At what share of S replaced by O does the maximum zone-centre vibration frequency of ZnS (zinc blende) come to 428 cm⁻¹, within 10 cm⁻¹? This is settled by calculations with VASP using PBEsol. It should be kept in mind that the available settings are limited to 0, 25, 50, 75 and 100 %.

Starting at 0 %, one obtains 323 cm⁻¹. A value that is too low at the very end of the range leaves only the settings on one side to be tried, and the search accordingly moved to 25 %, where the result was 396 cm⁻¹. The last step went in the right direction but not far enough, so the next run is made further on, at 50 %, giving 426 cm⁻¹. This lies within the tolerance, and the search ended there.